The task is to find the share of Si replaced by Ge at which SiC (zinc blende) has a longitudinal speed of sound of 8.760 km/s, within 0.200 km/s. The calculations use PBE in GPAW 26.7.0. Runs are possible only at 0, 25, 50, 75 and 100 %.

A first calculation at 100 % yields 8.066 km/s.

At the extreme setting of the first run, the value is too low. This leaves settings on one side only. The search moves to 50 %. It gives 9.538 km/s.

Joined by a straight line, the last two runs reach the target at about 76 %. So the next run is at 75 %, the nearest setting available. It gives 8.718 km/s.

The result is close enough to the target. No further runs are needed.